**A wanted minimum direct gap among crystals that contain magnesium**

Question: which of 8 crystals that contain magnesium reaches a minimum direct gap of 1.24 eV, within 0.20 eV? I answer it one calculation at a time, with MS2 in VASP. The structures were relaxed beforehand with PBEsol. Known mean atomic mass for all candidates:

| candidate | mean atomic mass (u) |
|---|---|
| MgZn3S4 (P3m1) | 43.6 |
| MgGeAs2 (Pna2_1) | 61.7 |
| MgZnAl4O8 (F-43m) | 23.3 |
| Mg6AsP3 (R-3m) | 31.4 |
| MgGeN2 (Pna2_1) | 31.2 |
| MgHgTeSe (P3m1) | 107.9 |
| Mg4CdS5 (P3m1) | 37.0 |
| MgCO3 (R-3c) | 16.9 |

I rely on a trend seen in earlier results for crystals that contain magnesium: a higher mean atomic mass usually means a smaller minimum direct gap.

I start with MgZnAl4O8. Its minimum direct gap comes out at 4.75 eV. The result is above the target, so the next pick has a higher mean atomic mass. That is MgGeAs2, with 61.7 u, and it gives 1.31 eV. This crystal meets the target. Done after two runs.